### Finding the biaxial strain in the (100) plane at which Ba3TiSn2O9 (P4/mmm) reaches a target strain normal to the plane

Here the biaxial strain in the (100) plane is varied until the strain normal to the plane of Ba3TiSn2O9 (P4/mmm) comes to 0.459 %, allowing 0.100 % either way. Each run is a PBEsol calculation in VASP. The set of settings is fixed at -1.6, -0.8, +0.8 and +1.6 %, and runs outside that set are not possible.

A first run at +1.6 % comes out at -0.967 %.

So far the result is too low, and because a crystal that is stretched in a plane usually gets thinner across it, the search moves to +0.8 %. That run gives -0.497 %.

The linear estimate from the last two runs is about -0.83 %. The nearest setting I can use is -0.8 %, and it gives 0.522 %.

That is within tolerance of the target, so the search stops here.